# A target effective electron mass among crystals that contain germanium

For 12 crystals that contain germanium, PBEsol calculations in SIESTA determine the effective electron mass one crystal at a time until one matches 0.444 mₑ within 0.030 mₑ. Each candidate already has a minimum direct gap from earlier calculations. The table collects these values.

| candidate | structure | minimum direct gap (eV) |
|---|---|---|
| Ge3Sn3N8 | Pm | 0.68 |
| Hf2GeSnO8 | Cmm2 | 2.14 |
| Ge4PbTe2Se3 | R3m | 0.41 |
| Hf2Ge3SnO9 | P3m1 | 3.00 |
| Si3Ge3N8 | C2 | 3.08 |
| LiTlGeF6 | F-43m | 4.36 |
| Hf2SiGeO8 | I-4 | 4.45 |
| GeSnO4 | P6_3mc | 1.39 |
| Li4Hg2SiGeO8 | Pm | 2.03 |
| MgGeSeS | R3m | 1.13 |
| Y2SiGeO7 | Cm | 4.35 |
| Si3GeO8 | C2 | 4.67 |

The search draws on a trend from earlier results: crystals that contain germanium with a larger minimum direct gap mostly have a larger effective electron mass. The search begins with Y2SiGeO7, which gives 0.476 mₑ. To bring the value down, the next candidate is Si3Ge3N8, with a smaller minimum direct gap of 3.08 eV. It gives 0.427 mₑ. This crystal meets the target, and the search ends.